**The share of Sb replaced by As at which Bi2Sb4Te7Se2 (single layer) reaches a target mean nearest-neighbour distance**

At which share of Sb replaced by As does Bi2Sb4Te7Se2 (single layer) have a mean nearest-neighbour distance of 2.86 Å, within 0.01 Å? We answer this question with PET-OMat-S calculations in UPET 0.3.1. Only the settings 0, 25, 50, 75 and 100 % are open to us for calculations.

At 0 %, our first run yields 3.00 Å.

I start at one end of the range, and the result is too high. This leaves settings on one side only. With 25 %, the value becomes 2.95 Å.

We fit a straight line to the last two runs and find the target at roughly 70 %. Running at 75 %, the nearest available setting, gives 2.87 Å.

The result falls within the tolerance, so no further run is needed.